The question addressed is which of 16 crystals of space group R-3m has a mean nearest-neighbour distance of 3.017 Å, within 0.040 Å. The mean nearest-neighbour distance is calculated one candidate at a time with PET-OMat-S in UPET. The following table gives the mean atomic mass, already known, for each candidate.

| candidate | mean atomic mass (u) |
|---|---|
| MnFe2Ni12Pd | 61.09 |
| NaCrS2 | 34.78 |
| FeNiSi4 | 37.81 |
| KAsS2 | 44.53 |
| LuNbC2 | 72.97 |
| Zr2Hf3O10 | 58.53 |
| K2CdSe2O6 | 40.41 |
| FeCo2Ni | 58.10 |
| HfNb | 135.70 |
| TaNb4P5 | 70.74 |
| Nb7Co6 | 77.23 |
| Li3Fe3PtO8 | 34.10 |
| ZnPbS2 | 84.17 |
| Cd2SbCl | 95.51 |
| RbBiTe2 | 137.41 |
| K3NaFeCl6 | 37.17 |

In choosing candidates, use is made of earlier results for crystals of space group R-3m, in which a larger mean nearest-neighbour distance was mostly found where the mean atomic mass was higher.

A first calculation was made for K2CdSe2O6, giving 1.993 Å.

The value is too low. The search moves to a higher mean atomic mass. For HfNb, with 135.70 u, the result is 3.050 Å.

The target of 3.017 Å is met by this crystal, so the search is ended here.